Crystals that contain aluminium: screening for a given shear modulus

I looked for a crystal among 12 crystals that contain aluminium with a shear modulus of 9.41 GPa, give or take 2.00 GPa. Each candidate was calculated in turn with SevenNet-l3i5 in SevenNet 0.13.0. The table below gives the volume per atom of each candidate, taken from earlier calculations.

<table>
<tr><th>candidate</th><th>structure</th><th>volume per atom (Å³)</th></tr>
<tr><td>Mg2Al3InO8</td><td>R-3m</td><td>10.620</td></tr>
<tr><td>Y3Al4GaO12</td><td>R3</td><td>10.331</td></tr>
<tr><td>AlCu2Rh</td><td>P4/mmm</td><td>13.077</td></tr>
<tr><td>Y4AlGaN6</td><td>Cm</td><td>15.650</td></tr>
<tr><td>Al2CoRh</td><td>P4/mmm</td><td>12.698</td></tr>
<tr><td>Al3GaIn2Sb3As3</td><td>Cm</td><td>28.480</td></tr>
<tr><td>Rb6AlTlO6</td><td>Cm</td><td>22.238</td></tr>
<tr><td>MgAl4CdO8</td><td>F-43m</td><td>10.357</td></tr>
<tr><td>TiAl4CoNi2</td><td>Pmmm</td><td>12.845</td></tr>
<tr><td>KAlRu2O6</td><td>Imm2</td><td>11.326</td></tr>
<tr><td>MnAl2FeF10</td><td>C2/m</td><td>12.494</td></tr>
<tr><td>Ti2AlCu</td><td>Pmmm</td><td>15.132</td></tr>
</table>

The choice follows a trend seen earlier among crystals that contain aluminium, where a larger volume per atom mostly goes with a lower shear modulus.

I started with MgAl4CdO8, which gives 74.97 GPa. Too high. I moved to Rb6AlTlO6, whose volume per atom is larger at 22.238 Å³, and got 9.30 GPa. This crystal fits the target within the tolerance, and I stopped the search after two runs.